Which of these 10 crystals that contain lead reaches a density of states near the Fermi level of 0.198 states/eV per atom, to within 0.020 states/eV per atom? To find out, we run PBE calculations in Elk, one crystal after another. We started from structures that had been relaxed with r2SCAN.

We already have the mean atomic mass of all candidates. Here it is:

| candidate | mean atomic mass (u) |
|---|---|
| Mg2Pb (antifluorite) | 85 |
| CdAg2Pb (F-43m) | 134 |
| NaPb (CsCl type) | 115 |
| Si3Ge3PbC (R3m) | 65 |
| NaPb (R-3m) | 115 |
| PbP (P4/mmm) | 119 |
| NaPb (P4/mmm) | 115 |
| Mg2CdPb (F-43m) | 92 |
| Li2CdPb (F-43m) | 83 |
| Na2CdPb (F-43m) | 91 |

Previous results for crystals that contain lead show density of states near the Fermi level mostly increasing with mean atomic mass, so the candidates are chosen with that in mind.

To begin, we calculate CdAg2Pb and obtain 0.352 states/eV per atom. Above target. Going to a lower mean atomic mass, we calculate NaPb (CsCl type) (115 u) and get 0.425 states/eV per atom. The result for NaPb (CsCl type) moved away from the target, against the rule of thumb, so mean atomic mass is clearly not the only thing that matters. We need to come down, so we try Mg2Pb, whose mean atomic mass of 85 u is lower. The calculation gives 0.096 states/eV per atom. Drawing a straight line through the two latest results, we expect the target near a mean atomic mass of 94 u. The closest remaining candidate is Mg2CdPb (92 u), which gives 0.405 states/eV per atom. That is too high, so we move to a crystal with a lower mean atomic mass: Na2CdPb, at 91 u. It gives 0.187 states/eV per atom. That matches 0.198 states/eV per atom within the tolerance, so this crystal is the one, found after five runs.